Which of 13 crystals of two elements has a minimum direct gap of 1.555 eV, within 0.100 eV? The minimum direct gap is calculated for one candidate at a time with PBE in Quantum ESPRESSO. The structures were not relaxed with the method used here. They were relaxed with PBE+D3(BJ) first. For all candidates the mean atomic mass is known in advance.

| candidate | mean atomic mass (u) |
|---|---|
| BiI3 (P-31m) | 147.4 |
| SnSe2 (CdI2 type) | 92.2 |
| Bi2Se3 (R-3m) | 131.0 |
| MgBr2 (CdI2 type) | 61.4 |
| SnS2 (CdI2 type) | 60.9 |
| HfSe2 (CdI2 type) | 112.1 |
| MoS2 (P6_3/mmc) | 53.4 |
| GeC (zinc blende) | 42.3 |
| Bi2Te3 (R-3m) | 160.2 |
| WSe2 (P6_3/mmc) | 113.9 |
| SnS2 (Fd-3m) | 60.9 |
| InS (P6_3/mmc) | 73.4 |
| InTe (R3m) | 121.2 |

Earlier results on crystals of two elements give a trend. Where the mean atomic mass is higher, the minimum direct gap is mostly smaller. The choice of candidate follows it.

First comes InS, with a minimum direct gap of 0.816 eV. Since this falls short of the target, the search moves to a lower mean atomic mass. MoS2 has 53.4 u and gives 1.707 eV. Since this exceeds the target, the search moves to a higher mean atomic mass. SnS2 (CdI2 type) has 60.9 u and gives 1.654 eV. Its value meets the target of 1.555 eV. This is the crystal that was looked for.